The question is at which biaxial strain in the (0001) plane the basal-plane phonon-limited resistivity at 300 K of Os (hcp) reaches 9.50 μΩ cm, within 0.20 μΩ cm. I answered it with r2SCAN calculations in the unnamed plane-wave code. We can only run the calculations at -1.6, -0.8, 0, +0.8 and +1.6 %.

I started at 0 %, which gives 8.57 μΩ cm.

Since the result is too low and a single run shows no direction, I ran -1.6 % next. It gives 7.09 μΩ cm.

The linear estimate from the last two runs is about +1.01 %. The closest setting available is +0.8 %, giving 9.42 μΩ cm.

The result is within the tolerance. The search is finished after three runs.